# A screen of crystals of three elements by density

This page records a search among 9 crystals of three elements for a density of 5.20 g/cm³ (tolerance 0.20 g/cm³). Each candidate was calculated individually with PBEsol as implemented in VASP. The table below lists the mean atomic mass of each candidate, which is already known.

| candidate | structure | mean atomic mass (u) |
|---|---|---|
| CuAuSn | R-3m | 126.4 |
| LaNi2Si2 | Fmmm | 62.5 |
| ZnCd3Se4 | P-43m | 89.8 |
| GdAg2Si2 | I4/mmm | 85.8 |
| Si4Sn5Pb7 | P3m1 | 134.8 |
| Al4NiHg | R-3m | 61.2 |
| VPO5 | C2/m | 23.1 |
| Ga5In2P7 | R3m | 56.8 |
| InCu9Sn2 | P2 | 77.0 |

In earlier results for crystals of three elements, crystals with a higher mean atomic mass have mostly shown a higher density. This observation is used to choose among the candidates. The value obtained for LaNi2Si2, the starting candidate, is 6.53 g/cm³. To lower the result, a candidate with a lower mean atomic mass is needed. Ga5In2P7, at 56.8 u, gives 4.38 g/cm³. As the result falls short of the target, the search moves to a higher mean atomic mass. The next candidate, Al4NiHg (61.2 u), yields 5.88 g/cm³. With three runs completed, the search is closed without a result. The wanted crystal is expected to have a mean atomic mass somewhere between 56.8 u and 61.2 u, according to the results and the rule followed throughout, and no untried candidate meets this condition. The closest value was 5.88 g/cm³, found for Al4NiHg.